The question was which of 8 crystals that contain nickel had a maximum atomic spin moment of 3.655 μB, within 0.090 μB. I calculated the maximum atomic spin moment for one candidate at a time with rMS-RPBEl in VASP. The crystal structures had been relaxed with PBEsol before these calculations. Values of density of states near the Fermi level for all candidates were available from earlier calculations, as follows:

```
candidate	DOS within 0.2 eV of the Fermi level (states/eV per atom)
MnAlNiAu (Pmmm)	0.60
SrVNiAs2 (I-4m2)	0.42
MnAlNiRh (Pmmm)	0.33
Ni2Pd (CdI2 type)	1.20
Co2NiRh (Pmm2)	0.74
SrMnNiAs2 (I-4m2)	0.47
FeCoNiPt (Pmmm)	0.43
MnAlNiIr (Pmmm)	0.36
```

For crystals that contain nickel, a higher density of states near the Fermi level had mostly gone with a smaller maximum atomic spin moment in earlier results. I chose candidates with that in mind. The search began with Co2NiRh, for which I got 1.956 μB. The result was below the target, so the next candidate needed a lower density of states near the Fermi level. I chose MnAlNiIr (0.36 states/eV per atom), which gave 3.588 μB. That was within the tolerance of the target, so this crystal was the one I was looking for.